## The density of crystals of space group Pmn2_1: locating a match

Which of 14 crystals of space group Pmn2_1 has a density of 8.11 g/cm³, within 0.20 g/cm³? We calculate the density one candidate at a time with CHGNet 0.3.0 in the chgnet package.

The table below lists the known mean atomic mass of each candidate.

| candidate | mean atomic mass (u) |
|---|---|
| ZrGeO4 | 38.0 |
| CoNiGe2 | 65.7 |
| GaInP2 | 61.6 |
| GaInN2 | 53.1 |
| NiPtSi2 | 77.5 |
| TiWO5 | 44.5 |
| MoSnO4 | 46.4 |
| HfSnO4 | 60.2 |
| Pt2SiGe | 122.7 |
| TiVO4 | 27.1 |
| InAlN2 | 42.5 |
| TiGeO4 | 30.7 |
| TaVO5 | 44.6 |
| V2CoRuSi2 | 53.0 |

Earlier results on crystals of space group Pmn2_1 guide the search. In that group, crystals whose mean atomic mass is higher mostly have a higher density. MoSnO4 comes first. Its density is 6.22 g/cm³. The result falls short of the target. Next comes GaInP2, whose mean atomic mass is higher at 61.6 u, and it yields 4.44 g/cm³. This result for GaInP2 departs from the target despite its mean atomic mass, so the rule of thumb has limits. The search goes on. We need a higher mean atomic mass and take Pt2SiGe, with 122.7 u. It returns 12.28 g/cm³. Too high, so we turn to a lower mean atomic mass and pick NiPtSi2 (77.5 u). The result is 9.28 g/cm³. The value lies above the target, so the next candidate has a lower mean atomic mass: CoNiGe2 at 65.7 u, giving 8.12 g/cm³. This meets the target 8.11 g/cm³, so this crystal is the one we look for. The search ends after five runs.